A search among crystals of space group I-42m for a chosen c-axis lattice thermal conductivity at 300 K

Among 11 crystals of space group I-42m, one was sought whose c-axis lattice thermal conductivity at 300 K came to 12 W/(m K), to within 1 W/(m K). The candidates were calculated one by one with PBEsol, using VASP.

Previous calculations supplied the Debye temperature of all candidates, which are set out in the following table.

```
candidate   elastic Debye temperature (K)
Al4SbAs3                            349.2
Zn2AlCuS4                           378.3
Al3GaSb4                            273.4
InCd2AgSe4                          178.7
Al4Sb2AsP                           341.2
MgZn3Se4                            260.6
Zn2GaCuS4                           361.9
Al3InP4                             440.2
AlGa2InP4                           402.8
Si7Sn                               501.1
TlAgHg2Te4                          138.5
```

For crystals of space group I-42m, earlier work had found that the c-axis lattice thermal conductivity at 300 K tended to be higher when the Debye temperature was higher. This served as a guide in choosing candidates.

The first candidate was AlGa2InP4, whose c-axis lattice thermal conductivity at 300 K came out at 35 W/(m K). The value lay above the target. The next candidate therefore had a lower Debye temperature: InCd2AgSe4, with 178.7 K, which gave 3 W/(m K). A straight line through the last two results put the target at a Debye temperature of about 241.7 K. Of the candidates left, MgZn3Se4 came nearest, at 260.6 K, and it gave 12 W/(m K). With this, the crystal in question had been found, and the search concluded.